### Finding a match for a given longitudinal speed of sound in crystals that contain molybdenum

There are 9 crystals that contain molybdenum. We need one with a longitudinal speed of sound of 5.84 km/s within 0.07 km/s. Each candidate is run separately with PET-OMat-S in UPET.

The table lists the known mean atomic mass of each candidate.

| candidate | structure | mean atomic mass (u) |
|---|---|---|
| VCoNi3Mo | C2 | 63.65 |
| HfTiNbMoO8 | P2 | 45.27 |
| VMo3N2 | C2/m | 61.13 |
| ZrNb2Mo3N6 | P3m1 | 54.08 |
| TaW2Mo | Ama2 | 161.15 |
| Cr2W3MoN6 | R3 | 69.63 |
| TlMo3N | Pm-3m | 101.25 |
| NbMoN2 | P6_3/mmc | 54.22 |
| Ti2NbAl12Mo | P4/mmm | 38.02 |

Earlier results on crystals that contain molybdenum are used here. In that group, the longitudinal speed of sound is mostly lower where the mean atomic mass is higher.

We start with NbMoN2. Result: 8.61 km/s. The result is above target. We move to a higher mean atomic mass and pick TaW2Mo (161.15 u). Result: 4.91 km/s. Too low. We choose TlMo3N, with a lower mean atomic mass of 101.25 u. It gives 5.62 km/s. The last two results, on a straight line, point to a mean atomic mass of about 82.69 u. Cr2W3MoN6 (69.63 u) is nearest and gives 7.29 km/s. Search closed. Based on the results so far and the search rule, the target crystal should have a mean atomic mass between 69.63 u and 101.25 u. No untried candidate falls in that range. The closest result was that of TlMo3N, at 5.62 km/s.